### A wanted band gap among crystals that contain germanium

One candidate at a time, HSE06 calculations in the unnamed code give the band gap of 14 crystals that contain germanium until one reaches 2.106 eV, within 0.100 eV. Structures come from an earlier relaxation with PBEsol. For all candidates, the mean atomic mass is available beforehand:

| candidate | mean atomic mass (u) |
|---|---|
| Ge3Sb4 (P6_3/m) | 100.70 |
| Ge3PbO8 (Cmmm) | 46.09 |
| Mn3Ge2Pb (P6/mmm) | 86.21 |
| Zn2GeO3 (Imm2) | 41.90 |
| Si4GeSn (P-1) | 50.61 |
| GaRu3Ge2 (P6/mmm) | 86.37 |
| Ti3GeO8 (Cmmm) | 28.69 |
| ZnBeGeSnP4 (I-4) | 48.70 |
| Cs2GePbI6 (Fm-3m) | 130.71 |
| MgCoGeO4 (Imma) | 31.41 |
| Zn2GeO3 (P3m1) | 41.90 |
| PdMoGe2 (P2_1) | 86.91 |
| CsGeI3 (cubic perovskite) | 117.25 |
| SiGeO4 (P-3m1) | 27.45 |

Among crystals that contain germanium, those with a higher mean atomic mass mostly have a smaller band gap, according to earlier results. The choice follows that. A first run on Ti3GeO8 returns a band gap of 3.150 eV. To bring the value down, the next candidate has a higher mean atomic mass: Si4GeSn (50.61 u). It returns 0.980 eV. The last result is below the target, so the search moves to a lower mean atomic mass. MgCoGeO4, with 31.41 u, gives 3.276 eV. The last result is above the target, so the search moves to a higher mean atomic mass. ZnBeGeSnP4, with 48.70 u, gives 1.774 eV. Linear estimate from the last two results: a mean atomic mass near 44.88 u. Of the remaining candidates, Ge3PbO8, at 46.09 u, comes nearest. Result: 2.059 eV. That matches 2.106 eV within the tolerance, so this is the crystal.